Searching over the pressure for a target volume per atom in CaHfSO2 (P4/mmm)

Here the aim is to adjust the pressure until the volume per atom of CaHfSO2 (P4/mmm) comes within 0.060 Å³ of 16.306 Å³. Each run is a calculation with SevenNet-l3i5 in SevenNet. Only the settings 0, 3, 6 and 9 GPa are available for the calculations.

A first calculation is made at 0 GPa. The result is 17.210 Å³.
The current value is too high. From physics we expect the following: pressure lowers the volume per atom. Following this, we continue with 6 GPa and obtain 16.305 Å³.
The result meets the target of 16.306 Å³ within the tolerance, and no further runs are needed.
An interpolation between the runs suggests that the value of exactly 16.306 Å³ corresponds to roughly 5.99 GPa.